This memo tracks a search over 13 crystals of space group P3m1. Target transverse speed of sound: 2.01 km/s, within 0.09 km/s. Runs use PBEsol in VASP 6.6.1, one crystal at a time. Candidates and their known mean atomic mass:

<table>
<tr><th>candidate</th><th>mean atomic mass (u)</th></tr>
<tr><td>TiWC</td><td>81.2</td></tr>
<tr><td>Al2Ga3InP6</td><td>47.0</td></tr>
<tr><td>ZrNbCN</td><td>52.5</td></tr>
<tr><td>ZnHgS2</td><td>82.5</td></tr>
<tr><td>ScAgS2</td><td>54.2</td></tr>
<tr><td>AlIn2N3</td><td>49.8</td></tr>
<tr><td>NbMoN</td><td>67.6</td></tr>
<tr><td>Si2Ge</td><td>42.9</td></tr>
<tr><td>AlIn2As3</td><td>80.2</td></tr>
<tr><td>GeSn2Te2Se</td><td>107.4</td></tr>
<tr><td>AlIn2Sb3</td><td>103.7</td></tr>
<tr><td>AlIn2Bi3</td><td>147.3</td></tr>
<tr><td>TiTaN</td><td>80.9</td></tr>
</table>

For crystals of space group P3m1, earlier results show a trend: those with a higher mean atomic mass mostly have a lower transverse speed of sound. The search uses this.

We start with ScAgS2. Result: 2.15 km/s.

The result is above target. We move to a higher mean atomic mass and pick NbMoN (67.6 u). Result: 3.46 km/s.

The run on NbMoN did not follow the mean atomic mass trend. The result moved away from the target. The search goes on. Since the result is too high, GeSn2Te2Se is chosen next for its higher mean atomic mass of 107.4 u. It yields 2.06 km/s.

The target was 2.01 km/s. This crystal meets it, so the search stops.